Which of 8 films that contain sulfur has an ionisation energy of 3.80 eV, within 0.10 eV? I calculate the ionisation energy with HSE06 in Quantum ESPRESSO 7.5, one candidate at a time. The geometries were fixed in advance by a relaxation with PBEsol, and these calculations used them as they were.

From earlier calculations I already know the band gap of each candidate:

| candidate | crystal structure | film | band gap (eV) |
|---|---|---|---|
| Li2Cu4S3(001) | – | 8 Å, Li at the surface | 1.588 |
| Cu4Au2S3(001) | – | 8 Å, Au at the surface | 1.912 |
| K2SCl2O5(010) | – | 11 Å, S at the surface | 4.709 |
| Cu2S(001) | – | 8 Å, Cu at the surface | 2.141 |
| KHS(110) | Pmc2_1 | 4.1 Å | 3.854 |
| Ti3S2O4(001) | – | 7 Å, S at the surface | 2.029 |
| CaS(001) | rock salt | 8.5 Å | 3.573 |
| Cu4Ag2S3(001) | – | 8 Å, Ag at the surface | 1.580 |

Among films that contain sulfur, a larger band gap mostly goes with a higher ionisation energy, as earlier results show. This tells me which candidate to try.

1. The first candidate is K2SCl2O5(010). Its ionisation energy comes out as 7.06 eV.
2. That is too high, so I turn to a crystal with a smaller band gap: Li2Cu4S3(001), whose band gap is 1.588 eV. It gives 3.75 eV.

This crystal meets the requirement, so no further candidates need to be checked.